# Finding the strain along [001] under uniaxial stress for a target volume per atom in Al2CoAg (P4/mmm)

At which strain along [001] under uniaxial stress does the volume per atom of Al2CoAg (P4/mmm) come to 13.71 Å³, within 0.01 Å³? This is answered with calculations in SIESTA 5.4.2, using PBEsol. We can run calculations at the following settings only: -1, 0, +1 and +2 %.

The first run is at -1 %. It gives 13.60 Å³. The last value was too low. It is known that stretching a crystal usually gives it more volume. We therefore try 0 %. With this setting the result is 13.63 Å³. A linear estimate from the last two runs puts the target near +2.7 %. The closest setting that can be used is +2 %. The run there gives 13.70 Å³. This value is close enough to 13.71 Å³. The search ends after three runs.